Finding a target effective hole mass among crystals that contain selenium

The task is to find, among 12 crystals that contain selenium, a crystal with an effective hole mass of 0.126 mₑ, give or take 0.020 mₑ. Calculations with GLLB-SC, carried out in GPAW, are made for one candidate after another. The structures used here were not relaxed with the same method but had been relaxed beforehand with LDA. From earlier calculations, we know the band gap of each candidate. The values are collected in the table below.

```
candidate,band gap (eV)
Zn5CdTe3Se3 (Cm),1.466
Zn5CdTeSe3S2 (Cm),1.594
Zn2TeSe (P3m1),1.215
Bi4Sb4Te10SeS (P1),0.409
MgPbSe2 (P3m1),2.045
CdPbTeSe (P3m1),1.208
MgZn3Cd2Se6 (P31m),2.314
HgPbTeSe (P3m1),0.434
TlBiTeSe (R3m),0.476
ZnPbTeSe (P3m1),0.984
ZnCd3TeSe2S (Cm),1.553
Be3CdSe3S (R3m),4.245
```

Among crystals that contain selenium, a larger band gap has mostly gone together with a larger effective hole mass in earlier results, and the search uses this to decide which candidate to try.

We start with CdPbTeSe, for which the calculation gives 0.407 mₑ. Since the value lies above the target, we turn to a crystal with a smaller band gap, namely Bi4Sb4Te10SeS with 0.409 eV, and obtain 0.085 mₑ. If the last two results are joined by a straight line, the target falls at a band gap of about 0.511 eV. The nearest candidate still available is TlBiTeSe, at 0.476 eV, with a result of 0.117 mₑ. With that, the search is over, since this crystal matches the target within the tolerance after three runs.